Which of these 11 crystals that contain magnesium reaches an effective hole mass of 1.86 mₑ (within 0.10 mₑ)? We check one candidate after another with PBE calculations in GPAW. Before these calculations, all structures were relaxed with PBEsol.

We start from the minimum direct gap of the candidates, which earlier calculations have already provided.

```
candidate            minimum direct gap (eV)
Ba2MgI2Cl4 (I4/mmm)                      3.7
Mg5ZnSe6 (Cmmm)                          0.9
MgZnSn2O6 (R3)                           2.1
Mg4SiGeO8 (P3m1)                         4.0
MgCd2Te3 (Imm2)                          1.3
Mg2Pt3O8 (R-3m)                          1.8
Mg4SiSnO8 (P3m1)                         3.0
MgZn2Se3 (Imm2)                          1.7
MgZn2CdSe4 (Pm)                          1.3
MgZnGa4O8 (F-43m)                        3.0
MgAl4CdO8 (F-43m)                        3.6
```

Among crystals that contain magnesium, a larger minimum direct gap has mostly gone together with a larger effective hole mass in earlier results, which helps guide the choice here.

First up is MgZnSn2O6, with an effective hole mass of 2.05 mₑ. The result is above the target, so we move to a smaller minimum direct gap and try Mg2Pt3O8, at 1.8 eV. It gives 1.90 mₑ. This crystal meets the target of 1.86 mₑ within the tolerance, and the search ends.